Adjustment of biaxial strain in the (0001) plane to meet a mean nearest-neighbour distance specification for ReW2O9 (P-3m1)

To find the biaxial strain in the (0001) plane that brings the mean nearest-neighbour distance of ReW2O9 (P-3m1) to 1.8856 Å (within 0.0006 Å), a series of PET-MAD-S 1.6 calculations was run in UPET 0.3.1. Only the following settings can be checked: 0, +0.8, +1.6 and +2.4 %.

First, at 0 %: 1.8726 Å. So far the value is too low, and stretching a crystal usually moves its atoms apart. On that basis +1.6 % is next. Outcome: 1.8810 Å.

On a linear estimate the target lies at about +2.48 %. Running at the nearest available setting, +2.4 %, yields 1.8855 Å. This lies within tolerance of the target of 1.8856 Å, and the search ends after three runs.